# Searching among crystals of three elements for a target Debye temperature

Which of 9 crystals of three elements has a Debye temperature of 399.5 K, within 20.0 K? The Debye temperature is calculated for one candidate at a time with PET-OMat-S in UPET. As a guide, the known values of the mean atomic mass are listed below for each candidate.

<table>
<tr><th>candidate</th><th>mean atomic mass (u)</th></tr>
<tr><td>CaCdSn2 (P4/mmm)</td><td>97</td></tr>
<tr><td>TiTaCu (P4/nmm)</td><td>97</td></tr>
<tr><td>AlCo2Cu2 (I4/mmm)</td><td>54</td></tr>
<tr><td>Hf4Ni7Ge6 (Im-3m)</td><td>92</td></tr>
<tr><td>Fe3CoB2 (Fmm2)</td><td>41</td></tr>
<tr><td>FeRu6Sb (P4/mmm)</td><td>98</td></tr>
<tr><td>HfTiAg (I4mm)</td><td>111</td></tr>
<tr><td>Al6SbN5 (Cm)</td><td>29</td></tr>
<tr><td>ZrNbCu2 (Amm2)</td><td>78</td></tr>
</table>

Among crystals of three elements, a higher mean atomic mass has mostly gone together with a lower Debye temperature in earlier results, and the choice of candidates is guided by this.

1. Starting with Al6SbN5, we obtain a Debye temperature of 583.0 K.
2. The result lies above the target. Moving to a higher mean atomic mass, we calculate AlCo2Cu2 (mean atomic mass 54 u) and find 391.1 K.

The search thus ends with this crystal, which meets the target within the tolerance.